Determination of the pressure at which AlInAsP (Pmm2) attains a prescribed minimum direct gap

Calculations with PBEsol, performed with VASP, are used to establish at which pressure the minimum direct gap of AlInAsP (Pmm2) comes to 1.14 eV within 0.02 eV. The settings open to calculation are restricted to 0, 1.5, 3 and 6 GPa.

The starting point is 0 GPa, for which 1.03 eV is found. A value that is too low was obtained in the first run, which used the end point of the range of settings. The remaining settings all lie on one side of it, and 1.5 GPa is taken next. It gives 1.15 eV. The search therefore ends at 1.5 GPa, whose value of 1.15 eV satisfies the target of 1.14 eV.